Memo: which of the crystals of space group P4/mmm that contain oxygen meets the wanted volume per atom

Goal: among 14 crystals of space group P4/mmm that contain oxygen, find one with a volume per atom of 12.2 Å³ within 0.3 Å³. The volume per atom is computed with PBE in VASP 6.6.1 for one candidate after another.

The mean atomic mass is already known for every candidate and is listed below.

```
candidate   mean atomic mass (u)
La2VRuO6                   52.58
La2TiVO6                   47.26
Ca2TiSiO6                  25.21
HfAl2GeO6                  40.11
Sr2ScVO6                   36.71
Rb2ScTa2O8                 54.29
Ca2Hf3PbO9                 64.45
MnNiO2                     36.41
Ba2InPO6                   51.64
ZrHfO4                     55.62
Ba3ZrPb2O9                 70.77
LuYTi2O6                   45.56
ZnCuPb2O4                  75.92
SnPbSeO2                   87.38
```

My choice follows a trend from earlier results for crystals of space group P4/mmm that contain oxygen: a higher mean atomic mass mostly means a larger volume per atom. The first candidate is Rb2ScTa2O8, with a volume per atom of 16.8 Å³. That is too high, so the next candidate should have a lower mean atomic mass. I chose Ca2TiSiO6, whose mean atomic mass is 25.21 u. It gives 10.5 Å³. A straight line through the last two points gives a target mean atomic mass of roughly 33.06 u. Among those left, MnNiO2 is closest at 36.41 u, and its result is 10.0 Å³. With MnNiO2 the result moved away from the target. So mean atomic mass alone does not settle it, and I continue. Since the result is below the target, I picked a crystal with a higher mean atomic mass: Ba2InPO6, at 51.64 u. It gives 13.8 Å³. A linear estimate from the last two results points to a mean atomic mass near 45.23 u. The closest remaining crystal is LuYTi2O6, at 45.56 u, which gives 11.6 Å³. Linear estimate from the last two results: a mean atomic mass of about 47.22 u. Nearest remaining candidate: La2TiVO6, with 47.26 u. Result: 12.2 Å³. The result meets the target value 12.2 Å³, so this is the crystal I was looking for.